### Tuning LiCl (rock salt) to a target volume per atom by way of the share of Cl replaced by Br

This search looks for the share of Cl replaced by Br that brings the volume per atom of LiCl (rock salt) to 18.1 Å³, within 0.2 Å³, using PBE in ABINIT 10.8.3. Possible settings: 0, 25, 50, 75 and 100 % only.

A first calculation at 0 % yields 17.2 Å³.

Result too low at the extreme setting used first. Only one side is left to try, starting with 50 %: 19.1 Å³.

By a straight line through the last two points, the target lies at about 24 %. The run at 25 %, the closest setting available, gives 18.2 Å³.

That meets the target of 18.1 Å³: 25 % gives 18.2 Å³.